## Pressure required for a target band gap of Li2TaNbO6 (P4/m)

The pressure is sought at which Li2TaNbO6 (P4/m) has a band gap of 2.09 eV within 0.01 eV. Each run is a PBE calculation in VASP 6.6.1. The accessible settings are limited to 0, 5, 10 and 20 GPa.

At 0 GPa, the first result is 2.03 eV. With the first run at an extreme setting giving too low a value, the search can continue on one side only. It continues with 10 GPa, which gives 2.14 eV. A linear estimate from the last two runs puts the target near 5.5 GPa. The closest setting available is 5 GPa, which gives 2.09 eV. The result is within the tolerance, so the search stops here, after three runs.